# Matching a target minimum direct gap within crystals that contain silicon

Question: which of 13 crystals that contain silicon reaches a minimum direct gap of 5.00 eV, within 0.20 eV? I answer it one calculation at a time, with BLYP in VASP 6.6.1. All structures had been relaxed with PBE first.

I already have the mean atomic mass for each candidate. It is listed here:

| candidate | mean atomic mass (u) |
|---|---|
| Si3N4 (P31c) | 20 |
| SiGeN2O (Cm) | 29 |
| FeSi (P2_13) | 42 |
| Si3Ge3N8 (P-6) | 30 |
| SiO2 (P3_121) | 20 |
| Hf3Si3N8 (P-6) | 52 |
| Si2Ge (C2/c) | 43 |
| Zr3Si3N8 (P-6) | 34 |
| Ti3Si3N8 (P-6) | 24 |
| SiC (P6_3mc) | 20 |
| CrSi2 (P6_222) | 36 |
| SiGe (Cm) | 50 |
| Si3Ge (Imm2) | 39 |

For crystals that contain silicon, I know from earlier results that the minimum direct gap is mostly smaller when the mean atomic mass is higher. I pick candidates accordingly. I start with Zr3Si3N8. Its minimum direct gap comes out at 2.23 eV. Below target. The next choice is Si3N4, with a lower mean atomic mass of 20 u, giving 4.93 eV. This crystal fits, which ends the search.